### Selecting from crystals that contain nickel by shear modulus

We searched 11 crystals that contain nickel for one with a shear modulus of 76 GPa, to within 2 GPa. Candidates were calculated one after the other with EAM in LAMMPS.

The following table lists the volume per atom of each candidate, taken from earlier calculations.

```json
[
  {"candidate": "CoNi2Cu (P2/m)", "volume per atom (Å³)": 11.2},
  {"candidate": "Fe2Ni4PdPt (Pm)", "volume per atom (Å³)": 11.9},
  {"candidate": "Co3Ni4Pt (P2/m)", "volume per atom (Å³)": 11.3},
  {"candidate": "FeCo2Ni (P4/mmm)", "volume per atom (Å³)": 11.2},
  {"candidate": "Fe3Co3Ni4Pd2 (Cm)", "volume per atom (Å³)": 11.9},
  {"candidate": "CoNi2Cu (I-4m2)", "volume per atom (Å³)": 11.2},
  {"candidate": "Fe4Ni3 (C2/m)", "volume per atom (Å³)": 11.3},
  {"candidate": "NiCu2Ag (P-3m1)", "volume per atom (Å³)": 13.4},
  {"candidate": "Fe11NiPt4 (Pmmm)", "volume per atom (Å³)": 11.9},
  {"candidate": "FeNiAu2 (P4/mmm)", "volume per atom (Å³)": 14.1},
  {"candidate": "Co5NiPd (Cm)", "volume per atom (Å³)": 11.8}
]
```

In earlier results for crystals that contain nickel, the volume per atom and the shear modulus mostly move in opposite directions, so that a larger volume per atom goes with a lower shear modulus. We use this to pick candidates. For the first candidate, Fe11NiPt4, the calculation yields a shear modulus of 34 GPa. The value lies below the target. A crystal with a smaller volume per atom is therefore next: CoNi2Cu (P2/m), whose volume per atom is 11.2 Å³. It gives 76 GPa. This crystal therefore meets the requirement, and no further candidates need to be calculated.